Search among crystals of space group P1 for a chosen band gap

The question here is which of 10 crystals of space group P1 has a band gap of 2.26 eV, within 0.09 eV. The band gap was calculated with PBEsol in VASP, for one candidate at a time.

For each candidate, the mean nearest-neighbour distance is already known from earlier calculations, as listed below.

```
candidate      mean nearest-neighbour distance (Å)
In2CdSeS3                                    2.499
ScGa4In3N8                                   1.994
In4SbAsP2                                    2.593
TiGe2S2O4                                    1.859
ZrVTe3S5                                     2.466
TaNb2W3                                      2.739
In4BiAsP2                                    2.604
HfTi7O16                                     1.888
Mg3Si2Ge2SnN8                                1.868
ZrHfV2S8                                     2.393
```

In earlier results for crystals of space group P1, the mean nearest-neighbour distance and the band gap mostly move in opposite directions, so that a larger mean nearest-neighbour distance goes with a smaller band gap. We use this to pick candidates.

A first calculation for In2CdSeS3 gives 1.24 eV. The result falls short of the target, which points to a crystal with a smaller mean nearest-neighbour distance. For ScGa4In3N8, with 1.994 Å, the value is 1.03 eV. For ScGa4In3N8, the value moved away from the target instead of toward it. Clearly the mean nearest-neighbour distance is not the only factor, but the search goes on. Since the result is too low, we moved to a smaller mean nearest-neighbour distance and calculated TiGe2S2O4 (1.859 Å), obtaining 2.27 eV. This crystal therefore meets the requirement, and no further candidates need to be calculated.